Here 12 crystals of four elements are searched for a band gap of 3.120 eV, within 0.100 eV, with one candidate at a time calculated by PBEsol in GPAW. Before these calculations, the structures were relaxed with another method, r2SCAN. For every candidate the mean atomic mass is already known, as listed below.

| candidate | structure | mean atomic mass (u) |
|---|---|---|
| Zn2Al3GaO8 | Cm | 29 |
| Si2GeSnO8 | P3m1 | 31 |
| TiPdPt2Si4 | Pm | 82 |
| SrCaHf2O6 | Imm2 | 58 |
| Hf2TiIrSi4 | Pm | 89 |
| Mg2Ge2Te3S3 | Cm | 67 |
| KLiTa2O6 | Fm-3m | 50 |
| In6Sb2P3N | P3m1 | 87 |
| ZnSnPbSe4 | I-4 | 101 |
| Pb4TeSe2S | C2/m | 143 |
| Be3InSb2P | P-6m2 | 59 |
| MgCdSn2P4 | I-4 | 62 |

Earlier results for crystals of four elements show that those with a higher mean atomic mass mostly have a smaller band gap, which guides the choice among these candidates. For MgCdSn2P4, the first candidate, the result is 0.815 eV. With the result below the target, Si2GeSnO8 is chosen for its lower mean atomic mass of 31 u. It gives 3.107 eV. Since this is within the tolerance of the target value, this crystal is the one that was looked for, found after two runs.